# Tuning the density of IrRu3 (Imm2) through the biaxial strain in the (100) plane

The question was at which biaxial strain in the (100) plane the density of IrRu3 (Imm2) reached 14.43 g/cm³, within 0.03 g/cm³. We answered it with PBE calculations in VASP. We could run the calculations at -1.6, -0.8, 0, +0.8 and +1.6 % and at no other settings.

First we tried −1.6 %. That gave 15.08 g/cm³.

The current value was too high. The next step followed from the fact that stretching a crystal usually lowers its density. We chose −0.8 %. It gave 14.92 g/cm³.

A straight line through the last two runs reached the target at about +1.65 %. The nearest available setting was +1.6 %. It gave 14.44 g/cm³.

With 14.44 g/cm³ at +1.6 %, the target was met. In total we made three runs.